Matching the maximum zone-centre phonon frequency without LO shift to a target across crystals of three elements

Among 10 crystals of three elements, which reaches a maximum zone-centre phonon frequency without LO shift of 1341 cm⁻¹ to within 40 cm⁻¹? UPET 0.3.1 calculations with PET-MAD-S 1.6, one candidate at a time, will tell. The mean nearest-neighbour distance of each candidate is known from earlier calculations:

```
candidate  structure  mean nearest-neighbour distance (Å)
SnPbC2          P3m1                               2.2186
In2CS           R-3m                               2.4834
Al2CdCu        P-3m1                               2.5035
Al4SbAs3       P-43m                               2.5024
TiZnH6          R-3m                               1.5929
ZrTaAl2         P3m1                               2.8529
BiSbO4          Cmmm                               2.0496
Ge5Se4S         Immm                               2.7803
Hg2PH            R3m                               2.1342
ZrSi4C5         Imm2                               1.9081
```

Among crystals of three elements, a larger mean nearest-neighbour distance has mostly gone with a lower maximum zone-centre phonon frequency without LO shift in earlier results, and the search uses this.

The calculation for BiSbO4, the first candidate, yields 696 cm⁻¹. Since that is too low, TiZnH6, with a smaller mean nearest-neighbour distance of 1.5929 Å, is next. Result: 1320 cm⁻¹. The crystal fits the target 1341 cm⁻¹. The search is finished.